Using MACE-MPA-0 in MACE, I looked for the biaxial strain in the (0001) plane at which the density of Ta2Nb2VC5 (R3m) equals 10.117 g/cm³ to within 0.010 g/cm³. Only the following settings could be computed: -0.75, 0, +0.75 and +1.5 %.

At 0 %, the result is 10.031 g/cm³.

So far the value was too low. It is well established that stretching a crystal usually lowers its density, so the next setting to try was -0.75 %, and it gave 10.117 g/cm³. This falls within the tolerance, and I stopped there.